## Selecting from crystals that contain sodium by their bulk moduli

The task is to find, among 14 crystals that contain sodium, one whose bulk modulus is 163.33 GPa within 5.00 GPa. Candidates are calculated one by one with PBE, using VASP 6.6.1.

Values of the formation energy, known from earlier calculations, are available for all candidates and are gathered below.

```
candidate                  formation energy (eV/atom)
Na4BrCl3 (I4/mmm)                              -1.780
Na6BiSbO8 (P2)                                 -1.527
NaGaCd2 (F-43m)                                -0.038
Na2S (antifluorite)                            -1.073
NaBeAs (half-Heusler)                          -0.087
NaMgAs (P6_3/mmc)                              -0.516
NaCuHg (P-6m2)                                  0.047
Na2NbSbO6 (R3)                                 -2.060
NaLiV2O4 (P-3m1)                               -2.260
NaSbO3 (cubic perovskite)                      -1.471
Na6BiSb (P-6m2)                                -0.412
NaTiAgWO6 (R3)                                 -2.079
Na3In (Fm-3m)                                  -0.055
NaLiSe (half-Heusler)                          -1.110
```

Earlier results for crystals that contain sodium show that those with a higher formation energy mostly have a lower bulk modulus. This trend guides the choice of candidates.

The search starts with NaCuHg. Its bulk modulus is 27.67 GPa. Below the target as it is, this result calls for a crystal with a lower formation energy. The choice falls on NaLiV2O4, with -2.260 eV/atom, which gives 161.11 GPa. Since this falls within the tolerance, the search is complete and this crystal is the answer.